# Finding the biaxial strain in the (0001) plane that gives Al2Ga3InN6 (P3m1) a chosen minimum direct gap

The minimum direct gap of Al2Ga3InN6 (P3m1) should come to 0.972 eV, within 0.008 eV. The question is which biaxial strain in the (0001) plane achieves this. Runs with PBE in Quantum ESPRESSO 7.5 are used to find out. The search is limited to -2.4, -1.2, 0, +1.2 and +2.4 %. Runs cannot be made at any other setting.

The opening run uses 0 %. It yields 0.918 eV. Too low so far. To find the direction, the next run is at +2.4 %. The result is 0.976 eV. The result meets the target of 0.972 eV within the tolerance. The search stops after two runs.